# Crystals of three elements: search by net spin moment per atom

Problem: which of 11 crystals of three elements has a net spin moment per atom of 0.18 μB within 0.01 μB? The net spin moment per atom is calculated one candidate at a time with LDA in GPAW with local orbitals. The atomic positions and cell shapes come from an earlier relaxation with PBE+D3(BJ). The table lists the density of states near the Fermi level of each candidate as obtained in earlier calculations.

```json
[
  {"candidate": "VInTe4", "structure": "P2/m", "DOS within 0.2 eV of the Fermi level (states/eV per atom)": 0.77},
  {"candidate": "VPtS4", "structure": "P2/m", "DOS within 0.2 eV of the Fermi level (states/eV per atom)": 0.43},
  {"candidate": "ReMoTe4", "structure": "P-6m2", "DOS within 0.2 eV of the Fermi level (states/eV per atom)": 0.64},
  {"candidate": "TiReSe4", "structure": "P-6m2", "DOS within 0.2 eV of the Fermi level (states/eV per atom)": 0.74},
  {"candidate": "VGaTe4", "structure": "P-6m2", "DOS within 0.2 eV of the Fermi level (states/eV per atom)": 0.96},
  {"candidate": "VSbSe4", "structure": "P-6m2", "DOS within 0.2 eV of the Fermi level (states/eV per atom)": 0.54},
  {"candidate": "ScVTe4", "structure": "P-6m2", "DOS within 0.2 eV of the Fermi level (states/eV per atom)": 0.74},
  {"candidate": "Re2TeS3", "structure": "P3m1", "DOS within 0.2 eV of the Fermi level (states/eV per atom)": 0.79},
  {"candidate": "VBiTe4", "structure": "P-6m2", "DOS within 0.2 eV of the Fermi level (states/eV per atom)": 0.75},
  {"candidate": "VSeS", "structure": "P-6m2", "DOS within 0.2 eV of the Fermi level (states/eV per atom)": 1.02},
  {"candidate": "VAsSe4", "structure": "P-6m2", "DOS within 0.2 eV of the Fermi level (states/eV per atom)": 0.49}
]
```

In earlier results for crystals of three elements, the net spin moment per atom mostly falls as the density of states near the Fermi level rises: a higher density of states near the Fermi level goes with a smaller net spin moment per atom. The candidates are chosen accordingly.

Starting with VGaTe4, the calculated net spin moment per atom is 0.01 μB. Since the value lies below the target, VSbSe4 is chosen for its lower density of states near the Fermi level of 0.54 states/eV per atom. It yields 0.13 μB. The value is below the target, which calls for a lower density of states near the Fermi level. VPtS4, at 0.43 states/eV per atom, gives 0.18 μB. This is the crystal sought. The search is complete after three runs.